We looked for a crystal with an ionisation energy of 6.33 eV, give or take 0.06 eV, among 11 films that contain magnesium. Candidates were calculated one by one with HSE06@PBE in GPAW 26.7.0. The structures used here come from an earlier relaxation with PBE. The table below lists the band gap of each candidate, as found in earlier calculations.

| candidate | crystal structure | film | band gap (eV) |
|---|---|---|---|
| Mg2ZnTe2S(11-20) | P3m1 | 6.5 Å | 2.84 |
| MgGeN2(11-20) | P3m1 | 6.5 Å | 2.15 |
| Mg2ZnSnO4(001) | – | 9 Å, Sn at the surface | 3.24 |
| Mg2SeS(11-20) | P3m1 | 10.4 Å | 3.93 |
| Mg3Si3Se2O7(001) | – | 7 Å, Se at the surface | 2.01 |
| MgZnSeS(11-20) | P3m1 | 16.1 Å | 3.13 |
| Mg2ZnO3(010) | C2/m | 4.5 Å | 2.49 |
| MgCdTe2(11-20) | P3m1 | 4.6 Å | 3.25 |
| MgF2(100) | – | 9 Å, F at the surface | 8.60 |
| MgCd2Te3(11-20) | P3m1 | 4.7 Å | 2.88 |
| KMgAs(100) | P4/nmm | 4.6 Å | 1.60 |

In earlier results for films that contain magnesium, the ones with a larger band gap have mostly had a higher ionisation energy too. We use this to pick the next candidate.

The search begins with MgGeN2(11-20), at 5.99 eV. The result is below the target, so the next candidate should have a larger band gap. Mg2ZnTe2S(11-20), with 2.84 eV, comes out at 6.19 eV. A straight line through the last two results puts the target at a band gap of about 3.32 eV. Of the crystals left, MgCdTe2(11-20) comes nearest (3.25 eV) and gives 6.28 eV. This is the crystal the search was after, found after three runs.